Screening crystals of space group I-4 by band gap

To find which of 10 crystals of space group I-4 comes within 0.1 eV of a band gap of 1.6 eV, I ran r2SCAN+rVV10 in VASP 6.6.1 for one candidate at a time. Structure relaxation was done earlier, with PBEsol. The candidates and their known mean atomic masses are as follows.

```
candidate   mean atomic mass (u)
AlGaAg2Te4                 102.9
BaTiSnPbO6                  60.7
BaSrZrTiO6                  46.0
HfSnTe4                    134.6
Si5GeN8                     23.2
GaInCu2S4                   55.0
KAuRe2O8                    61.4
AlGaIn2N4                   47.8
Hf5SiN8                     73.8
Al2AsPO8                    24.0
```

For crystals of space group I-4, earlier results show a smaller band gap mostly in those with a higher mean atomic mass. The search follows this. The search begins with BaSrZrTiO6, whose band gap is 2.9 eV. Since the value is too high, the next choice is KAuRe2O8, whose mean atomic mass is higher at 61.4 u. The result is 1.6 eV. This crystal is the one being sought, so the search ends after two runs.